Which of the crystals that contain sodium meets the refractive index requirement

Which of 9 crystals that contain sodium has a refractive index of 3.02, within 0.03? To answer this, the refractive index is calculated with PBEsol in Quantum ESPRESSO for one candidate after another. Previous calculations provide the minimum direct gap for all candidates, summarised here.

```
candidate,structure,minimum direct gap (eV)
Na3BS3,C2/c,2.607
Na3CaBiSe4,P-43m,1.956
Na2CO3,C2/m,3.980
Na2PtH6,Fm-3m,4.183
NaLi2Sb,Heusler,1.736
NaInS2,R-3m,1.994
K3NaCr2O8,P-3m1,3.002
CsNaYTlCl6,F-43m,4.265
KNaZrN2,P-4m2,1.767
```

Earlier results for crystals that contain sodium show that those with a larger minimum direct gap mostly have a lower refractive index. This guides the choice of candidates.

The first candidate is NaInS2, and its refractive index comes out at 2.46. That is too low. A candidate with a smaller minimum direct gap is needed, so KNaZrN2 (1.767 eV) comes next and gives 2.41. The result for KNaZrN2 moved away from the target, against the rule of thumb, so the minimum direct gap does not settle the matter on its own. The search continues. Since the value is too low, the next choice is NaLi2Sb, with a smaller minimum direct gap of 1.736 eV. The result is 3.01. With this result, the search for a crystal near 3.02 is complete.